Which crystal fits? A target elastic constant C12 among crystals that contain lithium

This search covers 11 crystals that contain lithium. The goal is an elastic constant C12 of 19 GPa, within 2 GPa. Candidates are calculated one at a time with MACE-MPA-0 in MACE. The mean nearest-neighbour distance of each candidate was calculated earlier. The next table gives these values.

```
candidate              mean nearest-neighbour distance (Å)
Li2Fe2AsP (P4mm)                                      2.39
Li2VOsO6 (R3)                                         1.93
LiTlSnSb2 (P-4m2)                                     3.00
Ca2LiOsO6 (Fm-3m)                                     2.07
LiAu (CsCl type)                                      2.71
LiTbSi (half-Heusler)                                 2.71
LiYHf2O6 (P4/mmm)                                     2.19
LiGaC (P6_3/mmc)                                      2.22
LiCdAgSiS4 (I-4)                                      2.30
Li4HgRh2Pb (R3m)                                      2.71
Li2FeIrO4 (R-3m)                                      2.10
```

Earlier results for crystals that contain lithium show a trend. Those with a larger mean nearest-neighbour distance mostly have a lower elastic constant C12. We use this to choose the next candidate.

1. We begin with LiCdAgSiS4, which gives 42 GPa.
2. The result is above the target. The next candidate should have a larger mean nearest-neighbour distance. We take Li2Fe2AsP, whose mean nearest-neighbour distance is 2.39 Å. It gives 56 GPa.
3. Against the rule of thumb, Li2Fe2AsP moved the result away from the target. So the mean nearest-neighbour distance does not explain everything. The search continues. We are above the target. Next is LiAu, with a larger mean nearest-neighbour distance of 2.71 Å. Its result is 56 GPa.
4. The last result is too high. We therefore try LiTlSnSb2, whose mean nearest-neighbour distance of 3.00 Å is larger. This gives 20 GPa.

The value agrees with 19 GPa within the tolerance. So this crystal is the one we wanted.